Which of 12 crystals of four elements has a mean nearest-neighbour distance of 2.4770 Å, within 0.0200 Å? To answer this, the candidates are calculated one at a time with PBEsol in GPAW.

For each candidate, the known mean atomic mass is listed below.

```
candidate            mean atomic mass (u)
CsRbZrF6 (P-3m1)                     47.1
Al6CoCu4Ir (P2/m)                    55.6
Cd2HgTe2Se (P3m1)                   126.6
Ba2NbFeO6 (P4/mmm)                   51.9
La2Ru6Si3Ge (P-6m2)                  86.8
Lu6ZnInC2 (P4/mmm)                  125.4
BaFe2BiP (I4mm)                      97.8
Al2GaSb2As (P3m1)                    73.7
Li4GaIn2As (C2/m)                    50.3
LaLuBiAs (R3m)                      149.4
ZrTaZnIr (P4mm)                     132.4
MnCu2SnTe4 (I-42m)                  101.4
```

Among crystals of four elements, the mean atomic mass and the mean nearest-neighbour distance mostly rise together. So a higher mean atomic mass points to a larger mean nearest-neighbour distance. This guides the next choice.

MnCu2SnTe4 is the first candidate. Its mean nearest-neighbour distance is 2.5915 Å.

This lies above the target. A crystal with a lower mean atomic mass is tried next: La2Ru6Si3Ge, at 86.8 u. The result is 2.5582 Å.

By a linear estimate, the target needs a mean atomic mass of about 51.2 u. Among the remaining crystals, Ba2NbFeO6 is closest (51.9 u). It gives 2.1350 Å.

A straight line through the last two results puts the target at a mean atomic mass of about 80.1 u. Of the candidates left, Al2GaSb2As comes nearest, at 73.7 u. It gives 2.5605 Å.

The result is too high. The next candidate is Al6CoCu4Ir, with a lower mean atomic mass of 55.6 u. It gives 2.4797 Å.

This crystal fits. Five runs were made in all.